Al2GaInO6 (R3): adjusting biaxial strain in the (0001) plane to reach a prescribed in-plane stress

At what biaxial strain in the (0001) plane does Al2GaInO6 (R3) attain an in-plane stress of 3.861 GPa, to within 0.700 GPa? Calculations with PBE in VASP are used to answer this. Calculations are available only at the following settings: -1.6, -0.8, +0.8 and +1.6 %.

At -1.6 %, the initial calculation yields -7.496 GPa. The result up to this point is too low. Given that more stretching needs more tensile stress, the setting +0.8 % is examined next. It gives 3.455 GPa. The result lies within the tolerance, so the search is concluded.